### Finding a crystal with a given elastic constant C11 among crystals of space group I-4m2

Using MACE 0.3.16 with MACE-MPA-0, the elastic constant C11 was computed candidate by candidate to find which of 14 crystals of space group I-4m2 comes to 152.06 GPa within 10.00 GPa. Listed below is the mean nearest-neighbour distance for each candidate, as known from earlier calculations.

| candidate | mean nearest-neighbour distance (Å) |
|---|---|
| In3As2P | 2.6382 |
| KFeNiAs2 | 2.5469 |
| BaNiCuP2 | 2.5104 |
| Cd3Se2S | 2.6422 |
| HfTiSi2O8 | 1.7096 |
| Si9Pb | 2.4026 |
| Hg3Te2S | 2.7650 |
| LaGdSi4 | 2.6124 |
| CaNiCuP2 | 2.4717 |
| FeCoB2 | 1.9534 |
| Ge3SnPb2 | 2.7102 |
| FeCoPd2 | 2.6778 |
| Zr2SiSnO8 | 1.8628 |
| ZrSiO4 | 1.8463 |

The choice of candidates was guided by earlier results for crystals of space group I-4m2, in which those with a larger mean nearest-neighbour distance mostly show a lower elastic constant C11. To begin, LaGdSi4 is taken, giving an elastic constant C11 of 112.45 GPa. Since the value is below the target, the next choice is CaNiCuP2, whose mean nearest-neighbour distance is smaller at 2.4717 Å. The result is 187.05 GPa. Joining the last two results by a straight line gives an estimated mean nearest-neighbour distance of about 2.5377 Å, and KFeNiAs2, with 2.5469 Å, is the closest candidate left. Its result is 79.87 GPa. The linear estimate based on the last two results is a mean nearest-neighbour distance of about 2.4962 Å. Of the candidates not yet calculated, BaNiCuP2 (2.5104 Å) lies nearest and yields 148.49 GPa. Because this result lies within the tolerance, this crystal is the one sought, identified after four runs.